**Search over thickness of a film with (010) faces for a target minimum direct gap of MgSiN2 (Pna2_1)**

Task: find the thickness of a film with (010) faces at which MgSiN2 (Pna2_1) has a minimum direct gap of 3.54 eV ± 0.01 eV, using r2SCAN in VASP. Only 6.5, 9.7, 12.9 and 16.2 Å are available as settings for the runs.

The first run, at 16.2 Å, gives 3.81 eV. Since the first run, at an extreme setting, came out too high, the search can only move in one direction. 9.7 Å is next and yields 3.69 eV. The target is still not reached after a step in the right direction, so the next run is at 6.5 Å: 3.54 eV. The result is close enough to 3.54 eV, and the search ends here.